**FeSn (P6/mmm): adjusting the biaxial strain in the (0001) plane to obtain a set maximum atomic spin moment**

I wanted to know at which biaxial strain in the (0001) plane the maximum atomic spin moment of FeSn (P6/mmm) would come to 2.06 μB, within 0.01 μB. This was worked out with PBE calculations in VASP 6.6.1. We were able to run the calculations at -1.2, 0, +1.2 and +2.4 % and at no other settings.

A first run was made at 0 %. It gave 1.98 μB.
The value was below the target. Since one run could not show the direction, a second run was made at -1.2 %, which gave 1.90 μB.
From a straight line through the two most recent runs, the target lay at about +1.2 %. The next run was made at +1.2 %, the nearest available setting, and gave 2.05 μB.
The result was within the tolerance, and the search ended here after three runs.